**Finding a target ionisation energy among films with (100) faces**

The aim is to find, among 15 films with (100) faces, one with an ionisation energy of 7.5 eV (tolerance 0.2 eV). Each candidate is calculated in turn with PBEsol in VASP 6.6.1.

For reference, here is the band gap of every candidate, taken from earlier calculations:

```
candidate        crystal structure                     film  band gap (eV)
HgCdTe2(100)                Pmn2_1                    9.2 Å          1.197
ScGa2InO6(100)                   –  13 Å, Sc at the surface          2.377
LaGaO3(100)                   Pnma                   11.0 Å          2.686
AlIn2Cu3O6(100)               C2/m                   15.2 Å          0.431
Al2Ga2InP5(100)               Imm2                    3.9 Å          1.705
LiInO2(100)               I4_1/amd                   10.8 Å          1.877
AlGaInN3(100)                 P2_1                    4.9 Å          0.813
TiO2(100)                   P2_1/c                    9.4 Å          2.319
Cs2IF(100)                  P4/mbm                   13.1 Å          2.695
ZrSiO4(100)               I4_1/amd                    9.9 Å          4.247
AlGa2Sb2As(100)               Imm2                    8.5 Å          0.474
GaCuO2(100)                 Pna2_1                    5.3 Å          0.461
Zn3CdO4(100)                     –  11 Å, Cd at the surface          0.655
KMnCuS2(100)                 I-4m2                    3.9 Å          0.174
AlGa2As3(100)                 Imm2                   10.1 Å          0.688
```

Among films with (100) faces, a larger band gap has mostly gone with a higher ionisation energy in earlier results, so the search uses that.

The calculated ionisation energy of Cs2IF(100), the first candidate, is 3.5 eV.

The result is too low. ZrSiO4(100), whose band gap is 4.247 eV and so larger, gives 7.5 eV.

That is close enough to 7.5 eV to be within the tolerance, so this crystal is the one sought.